We searched among 14 crystals that contain nickel for one with a density of 5.6 g/cm³, within 0.2 g/cm³, calculating the density with optB88-vdW in VASP for one candidate at a time.

The known values of the mean atomic mass for the candidates are collected in the following table.

```
candidate    structure  mean atomic mass (u)
HfNi2      cubic Laves                    99
CoNiSe3            R-3                    71
TiNi              Pmma                    53
Al3NiCu2        P4/mmm                    44
GaNi5P          P4/mmm                    56
Ni2Ge            P-62m                    63
MnNi              Amm2                    57
NiSi2         fluorite                    38
NiCu2Sn        Heusler                    76
NiCu2Sb        Heusler                    77
TiAlNi2        Heusler                    48
NiMo              Pmma                    77
FeNi           WC type                    57
NiCu2           I4/mmm                    62
```

Since earlier results for crystals that contain nickel show that a higher density is mostly found where the mean atomic mass is higher, the search was directed accordingly. The search started with Ni2Ge, whose density comes out as 8.6 g/cm³. This is above the target, so we turned to a crystal with a lower mean atomic mass, namely Al3NiCu2 (44 u), which gives 5.7 g/cm³. This crystal is therefore the one sought, and the search ended after two runs.